This search looks for the strain along [001] under uniaxial stress at which MgCdTe2 (P4/mmm) has a maximum zone-centre phonon frequency without LO shift of 189.24 cm⁻¹, within 1.00 cm⁻¹. Each run uses LDA in Quantum ESPRESSO 7.5. Runs are available only at -1.5, -1, -0.5 and 0 %.

The search starts at 0 %. The result is 159.11 cm⁻¹. The starting setting was the most extreme one available. Its value fell short of the target. Settings on the far side do not exist, so the search moved the other way. With -1 %, the value is 180.08 cm⁻¹. A straight line through the last two runs reaches the target at about -1.44 %. The nearest available setting is -1.5 %. It gives 188.59 cm⁻¹. The target of 189.24 cm⁻¹ is reached within the tolerance. The search ends here after three runs.